The task is to pick from 11 crystals that contain molybdenum the one whose formation energy is -0.44 eV/atom, to within 0.02 eV/atom. Each candidate in turn is calculated with PBEsol, using the unnamed code.

Each candidate's volume per atom, taken from earlier calculations:

\begin{tabular}{lrr}
\hline
candidate & structure & volume per atom (Å³) \\
\hline
MoP & P4/nmm & 13.548 \\
VMoSi4 & Cmmm & 12.925 \\
TiNb2Mo3 & P4/mmm & 15.966 \\
ZrMoSi2 & R-3m & 16.954 \\
W5Mo2 & Fmmm & 15.589 \\
Ta6Mo & C2/m & 17.276 \\
Mo3SiC2 & P6\_3/mmc & 11.767 \\
TiW2MoO8 & Cm & 10.829 \\
TaRh6Mo & P-6m2 & 14.006 \\
WMo2 & I4/mmm & 15.442 \\
Ni3MoSi2Ge2 & Pm & 13.258 \\
\hline
\end{tabular}

In crystals that contain molybdenum, a larger volume per atom tends to come with a higher formation energy. Earlier results show this, and it steers the next pick.

First comes ZrMoSi2, with a result of -0.30 eV/atom. We need to come down, so we choose TiNb2Mo3, whose volume per atom is smaller, at 15.966 Å³. This gives -0.10 eV/atom. The rule of thumb failed for TiNb2Mo3. Its result is further from the target, so volume per atom is not the whole story. The search continues. We need to come down, so we choose WMo2, whose volume per atom is smaller, at 15.442 Å³. This gives -0.01 eV/atom. The result for WMo2 went the wrong way. The volume per atom does not fully control the result. The search continues. Since the value is too high, the next candidate has a smaller volume per atom. That is MoP, with 13.548 Å³. Its result is -0.60 eV/atom. A straight line through the last two results puts the target at a volume per atom of about 14.062 Å³. The closest remaining candidate is TaRh6Mo, at 14.006 Å³. It gives -0.44 eV/atom. That matches the target of -0.44 eV/atom. The search ends here.